# Matching a target density within a set of crystals that contain hafnium

Using SCAN in VASP 6.6.1, we look for a crystal with a density of 8.134 g/cm³, within 0.200 g/cm³, among 10 crystals that contain hafnium. The candidates are calculated one by one.

Before starting, here is the mean atomic mass of every candidate:

```
candidate   structure  mean atomic mass (u)
HfGeO4         P2_1/c                 52.52
Hf3N4           Fd-3m                 84.50
HfRu        CsCl type                139.78
BaSrHfGeO6      F-43m                 57.21
Mg4HfSiO8       F-43m                 30.84
Zr2HfWSi4          Pm                 82.14
HfNbN2          P-6m2                 74.85
Hf2Al3Rh         R-3m                 90.14
Zr2Hf3N5         R-3m                 78.80
Zr2HfNbSi4         Pm                 70.77
```

Earlier results tell us something useful here: among crystals that contain hafnium, the density is mostly higher when the mean atomic mass is higher. The choice of candidates follows this trend. The first candidate is HfNbN2, and its density comes out as 11.208 g/cm³. Too high. Next is Mg4HfSiO8, whose mean atomic mass is lower, at 30.84 u. Its result is 4.962 g/cm³. A linear estimate gives a mean atomic mass of about 53.19 u for the target. The nearest remaining candidate is HfGeO4 (52.52 u), which gives 8.083 g/cm³. This is within the tolerance, so this crystal is the one we were looking for.